Among 9 crystals that contain selenium, a crystal with a minimum direct gap of 0.906 eV ± 0.040 eV is sought. Candidates are calculated one after another using VASP 6.6.1 at the HSEsol level. These calculations start from structures relaxed with a different method, PBE+D3(BJ). Known values of the mean atomic mass for all candidates are given in the following table.

```
candidate	mean atomic mass (u)
Ga2TeSe (P3m1)	87
GaSe (P-6m2)	74
Al2TeSe (R3m)	65
InSe (P-6m2)	97
Hf2TiSe2S4 (P-3m1)	77
Al4Te2SeS (P3m1)	59
TiSn2Se2S4 (P-3m1)	63
Sn2SeS3 (P-3m1)	69
Sn2SeS3 (P3m1)	69
```

Among crystals that contain selenium, a higher mean atomic mass has mostly been found together with a smaller minimum direct gap in earlier results, and the search is guided accordingly. Starting with Al2TeSe, a value of 1.958 eV was obtained. Since the value was above the target, Ga2TeSe was tried next, with a higher mean atomic mass of 87 u. The result was 0.879 eV. The target of 0.906 eV is thereby met within the tolerance, and this crystal is identified as the one sought.